From a pool of 8 crystals that contain strontium, one candidate at a time is calculated with PBE in GPAW, with the goal of finding a formation energy of -0.27 eV/atom to within 0.05 eV/atom. The table below gives the mean nearest-neighbour distance of each candidate, taken from previous calculations.

```
candidate,structure,mean nearest-neighbour distance (Å)
SrZrO3,Imma,2.188
BaSrIn4Bi4,P-3m1,3.049
Sr2LiCBr,P4/mmm,2.633
SrCa2MgPb2,Pmn2_1,3.105
BaSrIn6,Fm-3m,3.495
Sr2AlIn2Pb,P3m1,3.103
Sr4Sb2O,I4/mmm,2.872
BaSrIn4As4,P-3m1,2.855
```

Earlier results for crystals that contain strontium indicate that those with a larger mean nearest-neighbour distance mostly also have a higher formation energy, and this trend guides the choice of candidates.

1. The first candidate, BaSrIn4Bi4, gives a formation energy of -0.38 eV/atom.
2. Since the result lies below the target, the next candidate should have a larger mean nearest-neighbour distance. The choice is Sr2AlIn2Pb (3.103 Å), giving -0.35 eV/atom.
3. As this falls short of the target, a crystal with a larger mean nearest-neighbour distance is chosen next: SrCa2MgPb2, with 3.105 Å, which gives -0.43 eV/atom.
4. The result for SrCa2MgPb2 moved away from the target, contrary to the rule of thumb, indicating that the mean nearest-neighbour distance alone does not determine the outcome. The search therefore continues. With the value too low, a larger mean nearest-neighbour distance is sought, and BaSrIn6 (3.495 Å) is selected. It returns -0.29 eV/atom.

The target is reproduced within the tolerance, and this crystal is accordingly selected.